Finding the pressure at which GaN (wurtzite) reaches a target elastic constant C33

At what pressure is the elastic constant C33 of GaN (wurtzite) 436.61 GPa, to within 3.00 GPa? We find out with PET-OMAD-S calculations in UPET 0.3.1. Runs are possible only at 0, 4, 8 and 12 GPa.

A run at 0 GPa opens the search with 366.84 GPa.
The first run sits at an end of the available range, and its value is too low. This leaves settings on one side only. The next run uses 8 GPa and gives 415.95 GPa.
A linear estimate places the target at about 11.4 GPa. Since 12 GPa is the nearest available setting, the next run uses it and gives 436.02 GPa.
The result is close enough to the target of 436.61 GPa. The search stops here.